The task is to find the biaxial strain in the (010) plane that brings the strain normal to the plane of Hf3Se2S4 (Cm) to 0.5 %, within 0.1 %. Each run uses SevenNet-0+D3(BJ) in SevenNet. Only the settings -1, -0.5, +0.5 and +1 % are available for this search.

At -0.5 %, the first calculation gives 0.2 %.

The current value is too low. It is known that a crystal that is stretched in a plane usually gets thinner across it. This points the search to -1 %, and the run there gives 0.5 %.

With this result inside the tolerance, the search concludes after two runs.